## Search over biaxial strain in the (110) plane for a chosen strain normal to the plane of WSi2 (I4/mmm)

The question is which biaxial strain in the (110) plane brings the strain normal to the plane of WSi2 (I4/mmm) to −0.51 %, within 0.10 %. Each run uses HSE12s in the unnamed code. Only the settings -3, -1.5, +1.5 and +3 % are available for runs.

Run one: +3 %, with −0.99 %. So far the result is too low, and a crystal that is stretched in a plane usually gets thinner across it. The search therefore moves to −1.5 %: 0.54 %. The last two runs, joined by a straight line, point to about +1.6 %. +1.5 % is the closest available and gives −0.52 %. This is within tolerance of the target, −0.51 %, and the search ends after three runs.

The table below lists each run in the order it was made.

| strain (%) | normal strain (%) |
|---|---|
| 3 | −0.99 |
| −1.5 | 0.54 |
| 1.5 | −0.52 |